Calculations with PBEsol in Quantum ESPRESSO are used to determine the pressure at which GaBP2 (P-4m2) reaches a volume per atom of 13.879 Å³, allowing a deviation of 0.090 Å³. Calculations are available only at 0, 5, 10, 15 and 20 GPa, so the answer can be given only in terms of these settings.

Starting at 0 GPa, the first run returns 15.450 Å³.

It is established that pressure lowers the volume per atom. As the value found up to this point is too high, the search continued at 5 GPa, where the calculation gave 14.860 Å³.

A linear estimate from the two latest runs gives about 13.3 GPa for the target, and the nearest available setting, 15 GPa, produces 13.929 Å³.

This meets the target: at 15 GPa the value is 13.929 Å³, reached after three runs in total.